For GaIn3As2P2 (P-4m2), the shear strain between [100] and [001] is sought at which a mean nearest-neighbour distance of 2.5155 Å is obtained, with a tolerance of 0.0007 Å. All runs were carried out with PET-MAD-S 1.6 in UPET 0.3.1. Runs are possible at 0, +1.5, +3 and +4.5 % only, and no other settings were considered.

A first run at 0 % gives 2.5305 Å.

A value that was too high was obtained at the extreme setting used first, so that only one side of the range was left to be searched. The calculation with +3 % gave 2.5205 Å.

A straight line through the last two results reaches the target at about +4.5 %. The nearest available setting, +4.5 %, gives 2.5158 Å.

Since the deviation from 2.5155 Å is within the tolerance, this setting was accepted and the search was terminated after three runs.

For reference, the full sequence of runs is provided in the table that follows.

| strain (%) | mean nearest-neighbour distance (Å) |
|---|---|
| 0 | 2.5305 |
| 3 | 2.5205 |
| 4.5 | 2.5158 |